# Adjusting share of Se replaced by S to reach a target lattice parameter c in Cd4TeSe3 (Cm)

At which share of Se replaced by S does Cd4TeSe3 (Cm) have a lattice parameter c of 7.368 Å, to within 0.009 Å? Calculations with Stillinger-Weber in LAMMPS are used to answer this. We can run the calculations at 0, 33.3, 66.7 and 100 %, and at no other settings.

The search begins at 33.3 %, which gives 7.487 Å.

Since the value is too high and a single run gives no direction, 100 % is tried next, with a result of 7.365 Å.

With this result inside the tolerance, no further runs are needed.